The density of Co4Si3Ge (R3) should reach 7.31 g/cm³, within 0.01 g/cm³. The pressure needed for this is found by PBE calculations in VASP. The available settings are limited to 0, 1.5, 3 and 4.5 GPa.

A first run at 0 GPa gives 7.24 g/cm³. The result so far is too low. The search continues on the side indicated by the fact that pressure raises the density, with 3 GPa giving 7.34 g/cm³. A straight line through the two latest results meets the target near 2.1 GPa, so 1.5 GPa is run next. It gives 7.29 g/cm³. None of the available settings meets the target. The results for 1.5 GPa and 3 GPa, which are neighbours, enclose 7.31 g/cm³ but both lie outside the tolerance. Of the two, 1.5 GPa is closer, with 7.29 g/cm³. Linear interpolation gives an estimate of about 2.1 GPa.